### Finding the biaxial strain in the (001) plane that gives AlIn2SbP2 (I-4m2) the wanted maximum zone-centre phonon frequency without LO shift

We want to find the biaxial strain in the (001) plane at which AlIn2SbP2 (I-4m2) has a maximum zone-centre phonon frequency without LO shift of 367.26 cm⁻¹, give or take 0.80 cm⁻¹. To find it, we run r2SCAN in VASP. We can only run the calculation at a fixed set of settings, namely -0.75, 0, +0.75 and +1.5 %.

Our first setting is 0 %, and it gives 378.60 cm⁻¹. That's too high, but one run doesn't tell us which way to go, so we try +1.5 % next. It gives 367.32 cm⁻¹. So the result falls within the tolerance, and the search is finished after two runs.